Target: volume per atom of TaS2 (R3m) equal to 19.654 Å³ ± 0.030 Å³, varying the strain along [0001] under uniaxial stress. Method: rVV10, run in the unnamed plane-wave code. Runs can be performed at -3, -2, -1 and 0 %, and at no other setting.

Run 1: at 0 %, result 20.000 Å³. It is known that stretching a crystal usually gives it more volume. With the present value too high, the next run uses -2 % and gives 19.644 Å³. The deviation from 19.654 Å³ is within the tolerance. The search is complete after two runs. An interpolation between the runs puts the setting that gives exactly 19.654 Å³ near -1.94 %.